At what pressure does the maximum zone-centre phonon frequency without LO shift of NaBi (P4/mmm) come to 180 cm⁻¹, within 1 cm⁻¹? The runs below, done with r2SCAN in GPAW, answer this. Keep in mind that we can run it at 0, 0.5, 1 and 1.5 GPa, and at no other setting.

At 0 GPa, the first calculation gave 162 cm⁻¹.
Next comes 0.5 GPa, with a result of 170 cm⁻¹. The reason for this choice is that the first run, at an end of the available settings, gave a value that was too low, which leaves only one side open.
A straight line through the last two runs reaches the target at about 1.12 GPa. The nearest setting available is 1 GPa, which gave 176 cm⁻¹.
Drawing a straight line through the last two results puts the target at roughly 1.33 GPa. The closest setting I could use was 1.5 GPa, and it gave 180 cm⁻¹.
With 180 cm⁻¹ at 1.5 GPa, the target is met. In all, this took four runs.